The target is a band gap of 1.729 eV, with a tolerance of 0.200 eV. There are 17 crystals of three elements to choose from. We calculate them one at a time, with PBE0 in VASP. All structures had been relaxed in advance. That relaxation used r2SCAN, a different method. Here are the candidates with their mean atomic mass. These values are known in advance.

| candidate | structure | mean atomic mass (u) |
|---|---|---|
| ZrSiC2 | P3m1 | 35.8 |
| AlGa2N3 | I-4m2 | 34.7 |
| Si3SnO8 | C2/m | 27.6 |
| TiGe2O6 | C2 | 32.1 |
| TiSiC2 | P3m1 | 25.0 |
| AlAsS4 | I-4 | 38.4 |
| Na4HgAs2 | R-3m | 63.2 |
| Lu2H2C | I-4m2 | 72.8 |
| ZrSn3O8 | I-42m | 47.9 |
| Ga6Sb5As | Cm | 91.8 |
| Ge7TeSe6 | C2/m | 79.3 |
| K2ICl | P4/mmm | 60.1 |
| CdCO3 | R-3c | 34.5 |
| AlAgS2 | P6_3/mmc | 49.7 |
| CuCrO2 | R-3m | 36.9 |
| AlAgTe2 | I-42d | 97.5 |
| In3P2N | I-4m2 | 70.1 |

For crystals of three elements, a higher mean atomic mass mostly goes with a smaller band gap. Earlier results show this. It helps us pick the next candidate.

First we calculate ZrSn3O8. The result is 4.207 eV. The result is above what we want. We turn to Ge7TeSe6, which has a higher mean atomic mass of 79.3 u. Its calculation gives 0.806 eV. A straight line through the last two results puts the target at a mean atomic mass of about 70.8 u. Of the remaining candidates, In3P2N comes nearest (70.1 u), and it gives 0.934 eV. The result is below what we want. We turn to K2ICl, which has a lower mean atomic mass of 60.1 u. Its calculation gives 6.079 eV. The target is lower than this. We move to a crystal with a higher mean atomic mass. That is Na4HgAs2, at 63.2 u. The result is 1.831 eV. That is a match. The crystal meets the target of 1.729 eV, and the search ends after five runs.